Which of 11 films that contain tin has an electron affinity of 2.2 eV, within 0.1 eV, is determined with LDA in CP2K 2026.2, the electron affinity being calculated for one candidate at a time. All calculations were performed on structures relaxed with PBEsol. The band gap of each candidate is known from earlier calculations and is listed below.

<table>
<tr><th>candidate</th><th>crystal structure</th><th>film</th><th>band gap (eV)</th></tr>
<tr><td>SiGe3Sn2(11-20)</td><td>P3m1</td><td>4.2 Å, H-capped</td><td>1.8</td></tr>
<tr><td>SiGe2Sn(11-20)</td><td>P3m1</td><td>6.2 Å, H-capped</td><td>1.8</td></tr>
<tr><td>NaSnN(11-20)</td><td>P6_3mc</td><td>5.0 Å</td><td>0.4</td></tr>
<tr><td>Ag3SnP7(010)</td><td>P2_1/m</td><td>16.5 Å</td><td>0.2</td></tr>
<tr><td>Ge4SnTe3Se2(010)</td><td>Cm</td><td>4.1 Å</td><td>0.6</td></tr>
<tr><td>GeSn2Te2Se(11-20)</td><td>P3m1</td><td>6.4 Å</td><td>0.3</td></tr>
<tr><td>SnC(10-10)</td><td>wurtzite</td><td>9.2 Å, H-capped</td><td>2.3</td></tr>
<tr><td>Hg5Ge3Sn2S5(11-20)</td><td>–</td><td>9 Å, Sn at the surface</td><td>0.5</td></tr>
<tr><td>Si3SnF(100)</td><td>–</td><td>13 Å, H-capped, F at the surface</td><td>0.7</td></tr>
<tr><td>SnTe2(001)</td><td>Pa-3</td><td>7.5 Å</td><td>0.5</td></tr>
<tr><td>Si2Ge3Sn(010)</td><td>Imm2</td><td>18.2 Å, H-capped</td><td>0.5</td></tr>
</table>

It is known from earlier results for films that contain tin that the electron affinity is mostly smaller when the band gap is larger. The search is directed accordingly. For Si2Ge3Sn(010), taken first, the electron affinity is found to be 3.5 eV. This is too high, so a crystal with a larger band gap is taken next: SiGe3Sn2(11-20), with 1.8 eV. It gives 3.0 eV. Since the target has been exceeded, SnC(10-10) is chosen for its larger band gap of 2.3 eV, and it gives 2.2 eV. The target is met by this crystal, so no further candidates are examined.